### ZrHfO4 (P-4m2): finding the biaxial strain in the (001) plane that gives a chosen volume per atom

Goal: find the biaxial strain in the (001) plane at which ZrHfO4 (P-4m2) has a volume per atom of 11.22 Å³ (±0.03 Å³). All runs used PBE in VASP. Runs are only available at -1.6, -0.8, 0, +0.8 and +1.6 %.

The first run, at 0 %, gives 11.38 Å³.

The value is too high, and since stretching a crystal usually gives it more volume, the next run uses −0.8 %. It gives 11.24 Å³.

That is within the tolerance, so the search stops here.